The aim was to find the pressure for which the minimum direct gap of PbTe (rock salt) equals 0.58 eV within 0.02 eV. All runs used G0W0@PBE in ABINIT 10.8.3. The structures entering these calculations had been optimized with PBEsol. Calculations are available only at the following settings: 0, 1.5, 3 and 6 GPa.

We began at 0 GPa, which yields 0.92 eV. A value above the target at the limiting setting restricted the search to the settings on the opposite side. Accordingly, 3 GPa was chosen for the second run, and it gave 0.75 eV. A linear estimate from the last two results places the target near 6.0 GPa. At the closest available setting, 6 GPa, we obtain 0.58 eV. With the target of 0.58 eV reproduced within the tolerance, the search is complete.